### Biaxial strain in the (0001) plane and the in-plane stress of ZrSnSe4 (P-3m1)

Using GPAW 26.7.0 with PBE+D3(BJ), runs for ZrSnSe4 (P-3m1) at different values of biaxial strain in the (0001) plane are made until the in-plane stress comes within 0.3 GPa of -2.0 GPa. Available settings for the runs: -2, -1, +1 and +2 %, and no others.

Run 1, at -1 %, comes out at -1.4 GPa. With the value too high and the fact that more stretching needs more tensile stress, -2 % is the next setting to run. It yields -2.7 GPa. Search ends without a match. The target of -2.0 GPa lies between the results for -2 % and -1 %, which are neighbouring settings, but neither is within tolerance. Closest is -1 % at -1.4 GPa. A straight line between the two results reaches the target at about -1.5 %.